This section describes a search among 14 crystals of three elements for a band gap of 4.3 eV (tolerance 0.2 eV). Candidates were calculated sequentially with PBEsol0 in the unnamed plane-wave code. The atomic positions and cell parameters used were those obtained from a previous PBEsol relaxation.

For all candidates, the mean atomic mass is available beforehand, as listed below.

```
candidate  structure  mean atomic mass (u)
HfPbN2          Ima2                   103
Si3GeO8         P3m1                    24
SiGeO4        P6_3mc                    27
Mg2SeS          P3m1                    40
Na6SO5            P3                    21
CuInS2         I-42d                    61
MgCr2O4     I4_1/amd                    27
ScNbO4         I-4m2                    34
GaAlN2          P3m1                    31
Zn2SeS          P3m1                    60
ZnCr2O4     I4_1/amd                    33
AlInO3      P6_3/mmc                    38
Sc4InN5         R-3m                    36
Y4InN5          R-3m                    54
```

Earlier results for crystals of three elements show that those with a higher mean atomic mass mostly have a smaller band gap, and this trend was used to guide the choice of candidates.

For GaAlN2, taken first, the result is 4.9 eV.

This is too high, so a crystal with a higher mean atomic mass was chosen next: AlInO3, with a mean atomic mass of 38 u. It gives 4.6 eV.

A linear estimate from the two most recent results places the target near a mean atomic mass of 45 u. The nearest remaining candidate is Mg2SeS, with 40 u, which yields 4.4 eV.

The search is thus completed with Mg2SeS, whose value of 4.4 eV meets the target, after three runs.